I look among 14 films that contain tin for one with a surface energy of 1.81 J/m², to within 0.05 J/m². Each candidate is calculated in turn with PBEsol in SIESTA.

For each candidate the mean nearest-neighbour distance is already known from earlier calculations, as follows.

| candidate | crystal structure | film | mean nearest-neighbour distance (Å) |
|---|---|---|---|
| SnPbSe2(100) | P4/nmm | 8.7 Å | 2.84 |
| CoPdSn2(10-10) | P-3m1 | 10.2 Å | 2.56 |
| SnO2(100) | Pbcn | 9.6 Å | 2.04 |
| Li3ZnSn(11-20) | R3m | 4.6 Å | 2.67 |
| AgAu2Sn(010) | Cmcm | 10.2 Å | 2.88 |
| CuAuSn(001) | I4/mmm | 19.4 Å | 2.70 |
| In2Sn(010) | C2/m | 6.7 Å | 3.14 |
| CdSnTeSe(11-20) | R3m | 8.5 Å | 2.75 |
| AuPdSn8(010) | C222 | 11.6 Å | 2.79 |
| CoCuSn2(10-10) | P-3m1 | 13.8 Å | 2.52 |
| Sn4Pb(100) | I-4m2 | 4.7 Å | 2.99 |
| Pt2SiSn(100) | Pmn2_1 | 7.2 Å | 2.45 |
| WSn2(0001) | P6_222 | 7.5 Å | 2.81 |
| PtSn(11-20) | NiAs type | 4.1 Å | 2.71 |

Among films that contain tin, a larger mean nearest-neighbour distance has mostly gone with a lower surface energy in earlier results, so I let the mean nearest-neighbour distance guide my choice.

Run 1 is CuAuSn(001), giving 0.99 J/m².

Below target, so I go to SnO2(100), with a smaller mean nearest-neighbour distance of 2.04 Å, and get 1.78 J/m².

It matches 1.81 J/m² within the tolerance, so this is the crystal I wanted.